The aim was a volume per atom of 10.714 Å³ for ZrHf4O10 (C2/m), with a tolerance of 0.020 Å³, reached by varying the pressure. All runs were done in SIESTA at the WC level. Runs were available for 0, 2.5, 5 and 10 GPa, and only for these.

A first run was made at 10 GPa. It gave 10.338 Å³. The value so far was too low. Because pressure lowers the volume per atom, the next run used 5 GPa, which gave 10.515 Å³. A straight line through the last two runs reached the target at about -0.6 GPa. The nearest available setting was 0 GPa, which gave 10.713 Å³. The search ended here, since the result was within the tolerance.